For AlN (single layer), the question is which share of N replaced by P brings the mean nearest-neighbour distance to 1.83 Å, within 0.01 Å. Runs with PBEsol in GPAW 26.7.0 settle it. We are restricted to the settings 0, 25, 50, 75 and 100 %, since these are the only ones for which calculations can be run.

Starting at 75 %, we find 2.03 Å. This is too high, and a single run does not tell us in which direction to move, so a second run is made at 100 %. It gives 2.27 Å. A straight line through the last two points meets the target at about 54 %. The nearest available setting, 50 %, yields 1.93 Å. A straight line through the last two runs reaches the target at about 35 %. The nearest setting available is 25 %, which gives 1.87 Å. By a linear estimate from the two latest runs the target lies at about 8 %, so the next run is made at 0 %, the nearest setting available. It gives 1.80 Å. Here the search finds no suitable setting. The target of 1.83 Å falls between the results for 0 % and 25 %, yet both miss it by more than the tolerance. The best available choice is 0 %, with 1.80 Å. Linear interpolation between the two results suggests the target would be met at about 11 %.